This entry records a search among 10 crystals of space group P-4m2 for an effective electron mass of 0.29 mₑ, within 0.01 mₑ. I run SCAN in VASP for one candidate at a time.

From earlier calculations I already have the minimum direct gap for every candidate, listed below.

```
candidate,minimum direct gap (eV)
ScInN2,2.22
AlInAs2,1.08
InAlSb2,0.68
ScBN2,0.99
NaCdCuTe2,0.56
Al3BSb4,0.34
Al3InSb4,1.20
InBN2,1.08
NaMgCuTe2,1.43
MgZnO2,2.46
```

In earlier results for crystals of space group P-4m2, the minimum direct gap and the effective electron mass mostly rise together, with a larger minimum direct gap usually meaning a larger effective electron mass. This guides my choice. The first run, on NaMgCuTe2, gives 0.15 mₑ. That is too low, so I take a crystal with a larger minimum direct gap: ScInN2, with 2.22 eV. It gives 0.27 mₑ. Going by a straight line through the last two results, the target lies near a minimum direct gap of 2.35 eV. The closest remaining candidate is MgZnO2, at 2.46 eV, which gives 0.29 mₑ. This is the crystal I was looking for.